Progress report: searching crystals that contain lead for a given density of states near the Fermi level

My aim is a crystal among 11 crystals that contain lead with a density of states near the Fermi level of 0.252 states/eV per atom, give or take 0.010 states/eV per atom. I run PBE+SOC calculations in VASP 6.6.1 for one candidate after another. I did not relax the structures in this step. They come from an earlier relaxation with PBEsol. The following table lists the known mean atomic mass for each candidate.

```
candidate,structure,mean atomic mass (u)
Ca2Sn3Pb3,P-4m2,132
Ge9Pb,Imm2,86
GePb2C,R3m,125
SiGe2Pb,Pmm2,95
LiInPtPb,F-43m,131
AlGePbH,P3m1,77
GePb4,R-3m,180
SnPb,Pmma,163
InCdPtPb,F-43m,157
Ca2Si3Pb3,P-4m2,98
GeSn2Pb,Pmm2,129
```

For crystals that contain lead, the density of states near the Fermi level is mostly higher where the mean atomic mass is higher, according to earlier results. This guided my choice. The first candidate is LiInPtPb, with a density of states near the Fermi level of 0.335 states/eV per atom. The value is above the target. I therefore chose GePb2C, with its lower mean atomic mass of 125 u, and got 0.251 states/eV per atom. This crystal is the one that matches the target of 0.252 states/eV per atom, so the search is complete.